A search by maximum zone-centre phonon frequency without LO shift among crystals of space group Immm

The task is to find, among 10 crystals of space group Immm, one with a maximum zone-centre phonon frequency without LO shift of 521.85 cm⁻¹, within 20.00 cm⁻¹. Candidates are calculated one by one with PBEsol in the unnamed plane-wave code.

Below is the bulk modulus for each candidate, taken from earlier calculations.

```
candidate	bulk modulus (GPa)
VAu2	171.3
SrY2CoO5	145.9
Sn3Se2S	57.1
ZrHf2MoPb2	108.9
MnCu2	146.2
TaNbSi2	185.2
Sc3Al2N5	226.8
VCu2	186.8
Zr2HfN3	274.2
PdW2B2	316.9
```

Earlier data on crystals of space group Immm help here. Those with a higher bulk modulus tend to have a higher maximum zone-centre phonon frequency without LO shift. So the bulk modulus points to the next candidate. VAu2 is calculated first. It gives 202.88 cm⁻¹. Since the result is too low, the next candidate has a higher bulk modulus. This is Zr2HfN3, with 274.2 GPa. Its result: 517.37 cm⁻¹. The tolerance is met, so this is the crystal we wanted.